At which biaxial strain in the (10-10) plane does the density of GaInAs2 (P3m1) reach 5.392 g/cm³, to within 0.008 g/cm³? Calculations with PBEsol in VASP 6.6.1 answer this. Runs are possible only at 0, +0.8, +1.6 and +2.4 %.

First run at 0 %: the result is 5.451 g/cm³.

So far the result is too high. It is known that stretching a crystal usually lowers its density. The search therefore moves to +1.6 %, which gives 5.340 g/cm³.

A straight line through the two latest points meets the target at roughly +0.85 %. Next is +0.8 %, the nearest available, giving 5.397 g/cm³.

This is close enough, and the search ends.